# Finding the biaxial strain in the (001) plane at which TiCoSb (half-Heusler) reaches a wanted band gap

At which biaxial strain in the (001) plane does the band gap of TiCoSb (half-Heusler) reach 1.068 eV, within 0.009 eV? We answer this with LDA calculations in Quantum ESPRESSO. Runs can be performed at 0, +0.8, +1.6 and +2.4 %, but not at any intermediate setting.

Starting at 0 %, we obtain 1.131 eV.

The first run used an end setting of the range and gave a value that is too high, so only settings on one side remain. We therefore continue with +0.8 %, which gives 1.071 eV. This is within the tolerance, so the search ends here after two runs.